### A screen of crystals of three elements for a chosen mean nearest-neighbour distance

Among 12 crystals of three elements, we searched for one with a mean nearest-neighbour distance of 1.94 Å, within 0.05 Å, calculating the mean nearest-neighbour distance with PBE in SIESTA for one candidate at a time. The mean atomic mass, already known for every candidate, is listed in the following table.

| candidate | structure | mean atomic mass (u) |
|---|---|---|
| ZrMoO5 | Pmn2_1 | 38.17 |
| Ni2HgPb | P-6m2 | 131.29 |
| Na2HgO2 | I4/mmm | 55.71 |
| InCuO3 | R3m | 45.27 |
| Li2PtH4 | I4/mmm | 30.43 |
| Si3GeO8 | Immm | 23.74 |
| TiVSi4 | Amm2 | 35.19 |
| BaSrBi6 | P4/mmm | 184.85 |
| CsAgCl2 | Cmcm | 77.92 |
| Sr4GeBr4 | P-43m | 82.53 |
| Al2PCl | Pmn2_1 | 30.10 |
| TiW5N6 | C2/m | 87.59 |

Among crystals of three elements, a higher mean atomic mass had mostly gone with a larger mean nearest-neighbour distance in earlier results, and this was used to select the next candidate.

For CsAgCl2, calculated first, the mean nearest-neighbour distance came out as 2.82 Å. To lower the result, we selected Si3GeO8, whose mean atomic mass of 23.74 u was lower, and obtained 1.79 Å. A straight line through the last two results placed the target at a mean atomic mass of about 31.63 u. Of the remaining candidates, Li2PtH4 came closest, with 30.43 u, and gave 1.82 Å. To raise the result, we selected InCuO3, whose mean atomic mass of 45.27 u was higher, and obtained 1.97 Å. This crystal was accordingly the one sought, and no further candidates were examined after four runs.